We want the strain along [0001] under uniaxial stress at which TiS (WC type) has a uniaxial stress of -2.79 GPa, to within 0.60 GPa. The runs use PBEsol in VASP. The available settings are -2, -1, +1 and +2 %. There are no runs at any other setting.

First run, at +1 %: 2.86 GPa. The value so far is too high. Since more stretching needs more tensile stress, the next setting to try is -1 %, on the side that this points to. It gives -3.03 GPa. That is within the tolerance, so the search stops here.